Among 11 crystals of space group P1 that contain selenium, a crystal is sought whose static permittivity equals 9.3 to within 0.2. Candidates are calculated one after the other with r2SCAN in the unnamed code.

Earlier calculations provide the band gap for each candidate, as given in the following table.

| candidate | band gap (eV) |
|---|---|
| Na2H6SeSO10 | 4.80 |
| Ag2H6SeSO10 | 2.27 |
| AlAgSiTeSe3 | 2.18 |
| Li2AlInSeS3 | 3.22 |
| Ge3SnSe2S6 | 2.42 |
| GaAg2BSe3S | 1.56 |
| In2Se2S | 1.68 |
| GaAg2BSeS3 | 1.91 |
| AlAgSiTe3Se | 1.73 |
| GeSn3Se2S6 | 2.21 |
| GeSnSeS3 | 2.33 |

For crystals of space group P1 that contain selenium, earlier results indicate that the static permittivity is mostly lower where the band gap is larger. The choice of the next candidate follows this.

Starting with In2Se2S, the calculation gives a static permittivity of 12.3. Since the value is too high, a candidate with a larger band gap follows, namely Li2AlInSeS3 with 3.22 eV. The calculation gives 7.3. A straight line through the last two results puts the target at a band gap of about 2.60 eV. Of the remaining candidates, Ge3SnSe2S6 comes nearest (2.42 eV), and it gives 8.5. A straight line through the last two results puts the target at a band gap of about 1.89 eV. GaAg2BSeS3 comes nearest among those left, at 1.91 eV. It gives 9.9. A straight line through the last two results puts the target at a band gap of about 2.13 eV. Of those left, AlAgSiTeSe3 comes nearest (2.18 eV), and it gives 9.0. The search ends here without a match. Taken together with the guiding rule, the results so far place the band gap of the wanted crystal between 1.91 eV and 2.18 eV, yet none of the untried candidates falls in this interval. The closest result, obtained after five runs, was that of AlAgSiTeSe3, at 9.0.